PET-OMat-S calculations in UPET are run on 10 crystals of space group Cmc2_1, one at a time, until one shows a maximum zone-centre phonon frequency without LO shift of 227 cm⁻¹ within 20 cm⁻¹. The table lists the bulk modulus of each candidate, taken from earlier calculations.

| candidate | bulk modulus (GPa) |
|---|---|
| Ag2GeTe3 | 39 |
| MoCS | 217 |
| MgCdHgO3 | 92 |
| Ag2SiTe3 | 38 |
| Li2La2Si2Sn | 55 |
| Ag2SnTe3 | 36 |
| Cu2GeSe2S | 63 |
| Li2FeO3 | 65 |
| MgZn2Se2S | 56 |
| Li2La2Si2Pb | 54 |

In earlier results on crystals of space group Cmc2_1, the maximum zone-centre phonon frequency without LO shift was mostly higher for those with a higher bulk modulus. This trend guides the choice.

Ag2SnTe3 is calculated first and gives 176 cm⁻¹. This is too low, so the next candidate has a higher bulk modulus: Li2La2Si2Pb, at 54 GPa. It gives 430 cm⁻¹. A linear estimate from the last two results places the target near a bulk modulus of 40 GPa. The closest candidate left is Ag2GeTe3, at 39 GPa, which yields 214 cm⁻¹. That matches the target of 227 cm⁻¹, and the search among the crystals stops here.